### Dependence of the band gap of CdF2 (fluorite) on volume per atom

The volume per atom required for the band gap of CdF2 (fluorite) to reach 3.08 eV, within a tolerance of 0.01 eV, is located by a series of revPBE+D4 runs in the unnamed code. Calculations were restricted to 13.035, 13.138, 13.412, 13.473 and 13.685 Å³.

The first run, at 13.473 Å³, gives 3.14 eV. The result is too high. Since a single run does not indicate which direction to take, a further calculation at 13.138 Å³ is made, yielding 3.23 eV.

From a straight line through the two most recent results, the target is expected at about 13.696 Å³. At 13.685 Å³, the nearest available setting, 3.08 eV is obtained. The result falls within the tolerance, and the search was terminated at this point.